Searching crystals that contain indium for a chosen maximum zone-centre phonon frequency without LO shift

Among 14 crystals that contain indium, we calculate the maximum zone-centre phonon frequency without LO shift of one candidate at a time with SevenNet-l3i5 in SevenNet 0.13.0, looking for one within 20.0 cm⁻¹ of 306.5 cm⁻¹. The table below collects the bulk modulus of each candidate, taken from earlier calculations.

\begin{tabular}{lr}
\hline
candidate & bulk modulus (GPa) \\
\hline
ZnIn2S4 (I-4) & 33 \\
Lu3In2N5 (C2/m) & 174 \\
MgTaInC (P-6m2) & 97 \\
In2SbP (R3m) & 43 \\
InCuAu (Cmcm) & 97 \\
InIrO4 (I4\_1md) & 190 \\
In7As3P4 (R3m) & 53 \\
AlIn4P5 (R3m) & 63 \\
Sc2InN3 (P-3m1) & 180 \\
In2SbAs (P-4m2) & 41 \\
ScIn3O6 (R3) & 156 \\
GaInAsN (R3m) & 73 \\
HfIn2CdO6 (P-6m2) & 118 \\
GaInCd2O5 (P6\_3/mmc) & 130 \\
\hline
\end{tabular}

Earlier results for crystals that contain indium offer a useful guide: those with a higher bulk modulus mostly have a higher maximum zone-centre phonon frequency without LO shift as well.

The search begins with GaInAsN, giving 417.3 cm⁻¹. The value lies above the target. A crystal with a lower bulk modulus should help, so In2SbAs (41 GPa) is next, giving 189.1 cm⁻¹. The last two results, joined by a straight line, reach the target at a bulk modulus of about 57 GPa. Among the remaining crystals, In7As3P4 is nearest with 53 GPa, giving 330.0 cm⁻¹. The linear estimate from the last two results is a bulk modulus of about 51 GPa. That makes In2SbP, with 43 GPa, the nearest remaining match, and it gives 295.9 cm⁻¹. So this is the crystal we set out to find, and it took four runs to get there.